The search covers 11 crystals that contain arsenic. The goal is a longitudinal speed of sound within 0.060 km/s of 4.095 km/s, computed with GFN1-xTB in tblite 0.8.0 for one candidate after another. The table lists the mean nearest-neighbour distance of each candidate, taken from earlier calculations.

```
candidate           mean nearest-neighbour distance (Å)
In3As2P (P6_3mc)                                 2.6034
In4As3P (I-42m)                                  2.6002
GaInAsP3 (P3m1)                                  2.3945
In8As5P3 (P2)                                    2.5985
Ga2InAs3 (Imm2)                                  2.4724
Al3As2P (Cmc2_1)                                 2.3832
AlAs (Pa-3)                                      2.3868
AlIn6As2P5 (R3m)                                 2.5477
Ga2InAs3 (I-4m2)                                 2.4904
AlGaAsP (Pm)                                     2.4031
Al2Ga2SbAs3 (Pmm2)                               2.4533
```

Earlier results for crystals that contain arsenic show that those with a larger mean nearest-neighbour distance mostly have a lower longitudinal speed of sound. This guides the choice.

We begin with GaInAsP3. Its longitudinal speed of sound comes out as 4.366 km/s. This is too high, so the next candidate has a larger mean nearest-neighbour distance: Al2Ga2SbAs3, at 2.4533 Å. It gives 4.524 km/s. Contrary to what its mean nearest-neighbour distance suggests, the value for Al2Ga2SbAs3 moved away from the target. Factors other than the mean nearest-neighbour distance matter, and the search goes on. To bring the value down, the next choice has a larger mean nearest-neighbour distance: Ga2InAs3 (I-4m2), with 2.4904 Å, giving 4.123 km/s. The result meets the target, so this crystal ends the search.